Finding a target formation energy within crystals with the spinel structure

Task: among 15 crystals with the spinel structure, find one with a formation energy of −1.513 eV/atom, within 0.090 eV/atom. The formation energy is calculated one candidate at a time with SevenNet-l3i5 in SevenNet. For each candidate, earlier calculations have already given the mean nearest-neighbour distance:

```
candidate  mean nearest-neighbour distance (Å)
ZnAl2Se4                                  2.52
Cr2CuSe4                                  2.43
Mn2NiS4                                   2.25
CdRh2O4                                   2.10
Mn2ZnS4                                   2.33
Al2CuSe4                                  2.46
FeNi2S4                                   2.16
LiCu2F4                                   2.00
In2CdO4                                   2.22
ZnGa2O4                                   2.01
Mg2SiO4                                   1.80
LiTi2O4                                   2.02
ZnRh2O4                                   2.04
Cd2SiO4                                   1.87
Zn2GeO4                                   1.90
```

For crystals with the spinel structure, a larger mean nearest-neighbour distance has mostly come with a higher formation energy in earlier results, and the choice uses this.

CdRh2O4 comes first, with a formation energy of −0.825 eV/atom.

To bring the value down, the next candidate has a smaller mean nearest-neighbour distance: Zn2GeO4 (1.90 Å). It returns −1.493 eV/atom.

With this result, the crystal sought is identified.